### Matching a desired change in volume per atom within phosphorus-doped crystals

Calculations with r2SCAN+D3(BJ)-ATM in the unnamed code were performed for one candidate at a time, in order to identify among 12 phosphorus-doped crystals one whose change in volume per atom is -2.0 %, within 0.3 %.

The distance to the site's neighbours of each candidate, as known from earlier calculations, is listed in the following table.

| candidate | crystal structure | defect | mean distance to neighbours (Å) |
|---|---|---|---|
| ZrSn2SeS5 | P3m1 | P-doped, cell of 36 atoms | 2.6211 |
| Ga3InTeSe3 | P3m1 | P-doped, −0.75% biaxial strain in the (0001) plane, cell of 32 atoms | 2.3046 |
| HfTa3C4 | Pm-3m | P-doped, cell of 32 atoms | 2.4162 |
| ZrMoS4 | P-6m2 | P-doped, −1.6% biaxial strain in the (0001) plane, cell of 24 atoms | 2.5875 |
| ZnGeO3 | R3c | P-doped, cell of 40 atoms | 2.1879 |
| BiSbTe2Se | P-1 | P-doped, cell of 30 atoms | 2.6746 |
| Ba3In2SeO5 | P4/mmm | P-doped, cell of 44 atoms | 3.8570 |
| Cd3SeS2 | Cm | P-doped, cell of 36 atoms | 2.4997 |
| TaSiC2 | P3m1 | P-doped, cell of 48 atoms | 2.1848 |
| Sr3Al2O6 | I4/mmm | P-doped, cell of 44 atoms | 2.2294 |
| Ca3SiO | Imma | P-doped, cell of 40 atoms | 3.3249 |
| Cu4O3 | I4_1/amd | P-doped, cell of 28 atoms | 2.1036 |

The selection was guided by earlier results for phosphorus-doped crystals, in which a larger distance to the site's neighbours is mostly accompanied by a smaller change in volume per atom.

1. The search was begun with P-doped ZrSn2SeS5, for which -0.4 % was obtained.
2. This result is too high, so a candidate with a larger distance to the site's neighbours was taken next: P-doped BiSbTe2Se, with a distance to the site's neighbours of 2.6746 Å. It gave -1.9 %.

The result matches the target of -2.0 %, and the search among the crystals was ended.